For NaCoO2 (R-3m), the density is to be brought to 5.01 g/cm³, within 0.01 g/cm³, by varying the biaxial strain in the (0001) plane. Calculations with r2SCAN in GPAW 26.7.0 supply the values. Only the settings -0.5, 0, +0.5 and +1 % can be computed.

The first run, at 0 %, gives 5.05 g/cm³. The current result is too high, and stretching a crystal usually lowers its density. This points to +1 % as the next setting. The run there gives 4.98 g/cm³. A straight line through the last two runs reaches the target at about +0.57 %. The nearest available setting is +0.5 %, which gives 5.02 g/cm³. This is within the tolerance, and the search ends.